The target for Cs2ClF (R-3m) is a density of 3.60 g/cm³, within 0.01 g/cm³. The setting to find is the biaxial strain in the (0001) plane, and PBE+D3 calculations in CP2K 2026.2 are used for it. Keep in mind that runs are restricted to -1.2, 0, +1.2 and +2.4 %.

A first run at 0 % comes out at 3.69 g/cm³. The value so far is too high. Since stretching a crystal usually lowers its density, the next setting to try is +1.2 %. It gives 3.64 g/cm³. Going by a straight line through the last two results, the target should be near +2.2 %. At +2.4 %, the nearest setting, we get 3.60 g/cm³. That is within the tolerance, so the search stops here.